**Crystals that contain copper: picking one by its volume per atom**

Our task is to find, among 12 crystals that contain copper, a crystal with a volume per atom of 20.55 Å³, within 0.80 Å³. Each candidate gets its own PET-MAD-S 1.6+D3(BJ) calculation in UPET.

We already know the mean atomic mass of every candidate, so we list it here:

| candidate | structure | mean atomic mass (u) |
|---|---|---|
| Ga6Cu2As3PTe4 | Fmm2 | 82.0 |
| Cu6Hg3As4S12 | R3 | 66.7 |
| InCuSi2O6 | R3 | 33.1 |
| CuBr | wurtzite | 71.7 |
| CsNa2CuTe2 | P4mm | 82.9 |
| CdCu2SnTe4 | I-42m | 108.6 |
| Cd2Cu3AgGe2Te8 | C2 | 105.6 |
| CuBiS2 | I-42d | 84.2 |
| AlCuBr2Cl2 | Cm | 53.5 |
| AlGaCu2O4 | P-3m1 | 36.0 |
| CuSbPCl | P3m1 | 62.9 |
| CuBiSeCl2 | Cmcm | 84.5 |

Earlier results for crystals that contain copper show that those with a higher mean atomic mass mostly have a larger volume per atom. We use that to pick which candidate to try.

We start with Ga6Cu2As3PTe4, and its volume per atom comes out at 24.27 Å³. That is too high, so we pick a crystal with a lower mean atomic mass: CuBr, at 71.7 u, which gives 22.11 Å³. Fitting a straight line to the last two results, we land at a mean atomic mass of roughly 64.3 u. Among those left, CuSbPCl is closest with 62.9 u, and it gives 20.84 Å³. This crystal fits 20.55 Å³, and the search ends here after three runs.